**RuGe (P2_13) and strain along [110] under uniaxial stress: a step-by-step search for a wanted mean nearest-neighbour distance**

Here we search for the strain along [110] under uniaxial stress that brings the mean nearest-neighbour distance of RuGe (P2_13) to 2.4447 Å, to within 0.0009 Å. Each trial is a calculation with PBEsol in VASP 6.6.1. Only -3, -2, -1 and 0 % are available as settings for the runs, and any answer must be chosen from among them.

At -2 %, the starting point of the search, the result is 2.4423 Å.

With a value that is too low, we can use what physics tells us to pick the next setting. In this case stretching a crystal usually moves its atoms apart, which points toward 0 %, and that setting gives 2.4482 Å.

A straight line through the last two runs reaches the target at about -1.2 %. The nearest setting available is -1 %, and it gives 2.4469 Å.

Since -2 % and -1 % are neighbours and the target 2.4447 Å lies between their results, there is nothing left to try, and neither result is close enough. The best we can offer is -1 %, with 2.4469 Å. A straight line through the two results reaches the target at roughly -1.5 %.